At which pressure does the density of Co (hcp) come to 10.144 g/cm³, within 0.030 g/cm³? We determine this with PBEsol in VASP. The available settings are 0, 5, 10, 15 and 20 GPa, and no others.

We start at 0 GPa and obtain 9.472 g/cm³. The current result is too low. It is known that pressure raises the density. The search accordingly steps to 10 GPa, where the value becomes 9.838 g/cm³. A straight line through the last two runs reaches the target at about 18.4 GPa. The nearest available setting is 20 GPa, and it gives 10.163 g/cm³. This is close enough to the target of 10.144 g/cm³, which ends the search after three runs.